## Selection by Young's modulus from crystals that contain aluminium

The task in this entry is to find, among 15 crystals that contain aluminium, one whose Young's modulus is 65 GPa within 7 GPa. Each candidate is calculated separately with PET-OMat-S in UPET 0.3.1.

Earlier calculations give the following values of volume per atom for the candidates.

```json
[
  {"candidate": "Al3Ga2As5", "structure": "R3m", "volume per atom (Å³)": 23.7},
  {"candidate": "Sc4AlInRu2", "structure": "Pmmm", "volume per atom (Å³)": 18.9},
  {"candidate": "Al2In2SbAs3", "structure": "R3m", "volume per atom (Å³)": 28.0},
  {"candidate": "TiNbAl2Ni4", "structure": "P4/mmm", "volume per atom (Å³)": 13.1},
  {"candidate": "ScVAlC", "structure": "P-6m2", "volume per atom (Å³)": 14.4},
  {"candidate": "LiAlAg2", "structure": "Heusler", "volume per atom (Å³)": 15.9},
  {"candidate": "ScAl2GaInN5", "structure": "Cm", "volume per atom (Å³)": 12.6},
  {"candidate": "Zr2AlInN4", "structure": "Cmmm", "volume per atom (Å³)": 11.8},
  {"candidate": "AlGaCu2Te4", "structure": "I-4", "volume per atom (Å³)": 28.1},
  {"candidate": "ThAl4C4", "structure": "I4/m", "volume per atom (Å³)": 12.7},
  {"candidate": "Al5GaN6", "structure": "R3", "volume per atom (Å³)": 10.8},
  {"candidate": "AlGa2In5Te8", "structure": "C2", "volume per atom (Å³)": 32.0},
  {"candidate": "Al8SbAs7", "structure": "Pmm2", "volume per atom (Å³)": 24.3},
  {"candidate": "TiAlCu6", "structure": "Pmm2", "volume per atom (Å³)": 12.6},
  {"candidate": "Mg2NbAlS6", "structure": "R3", "volume per atom (Å³)": 20.5}
]
```

I choose candidates with the help of earlier results for crystals that contain aluminium: in these, the volume per atom and the Young's modulus mostly move in opposite directions, so a larger volume per atom points to a lower Young's modulus. For ScAl2GaInN5, the first candidate, the result is 198 GPa. Too high. I therefore pick Al8SbAs7, whose volume per atom is larger at 24.3 Å³, and obtain 95 GPa. A linear estimate from the last two results places the target near a volume per atom of 27.7 Å³. The closest remaining candidate is Al2In2SbAs3 (28.0 Å³). It gives 66 GPa. This run settles the question. Al2In2SbAs3 has a value of 66 GPa.